The question addressed is which biaxial strain in the (0001) plane brings the strain normal to the plane of Si9Ge (R3m) to -1.27 %, within 0.10 %. Answers are obtained from LDA calculations carried out in VASP. Calculations are available only at the following settings: -3, -1.5, +1.5 and +3 %.

Starting at +1.5 %, one obtains -0.65 %. The result up to this point is too high. Given that a crystal that is stretched in a plane usually gets thinner across it, the setting +3 % is examined next. It gives -1.24 %. The result lies within the tolerance, so the search is concluded.